Controlling the band gap of ZnGeN2 (Pna2_1) with the strain along [001] under uniaxial stress

Runs with HLE17 in VASP 6.6.1 were used to locate the strain along [001] under uniaxial stress at which the band gap of ZnGeN2 (Pna2_1) equals 2.330 eV to within 0.010 eV. These runs start from structures that had already been relaxed with r2SCAN. The set of possible settings is fixed: -1, 0, +1 and +2 %.

I started at +1 %, which gives 2.417 eV. That is too high, and one run does not show which way to go, so the second run is at 0 %. It gives 2.502 eV. A linear estimate from the last two points puts the target near +2.0 %. The closest setting that can be run is +2 %, and it gives 2.326 eV. That is within the tolerance, so the search stops here.